# Finding the share of Al replaced by In that gives AlP (zinc blende) a chosen mean nearest-neighbour distance

We want to find the share of Al replaced by In at which AlP (zinc blende) has a mean nearest-neighbour distance of 2.54 Å, give or take 0.01 Å. To do so, we run calculations with PBEsol in GPAW. Only the following settings can be computed: 0, 25, 50, 75 and 100 %.

The search opens at 25 %, with a result of 2.40 Å. That is too low, and a single run does not show which way to move, so a second run is made at 50 %. It gives 2.42 Å. The last step went the right way but not far enough, so the next run is at 100 %, further on. It gives 2.54 Å. That result lies within the tolerance, and the search ends here, after three runs.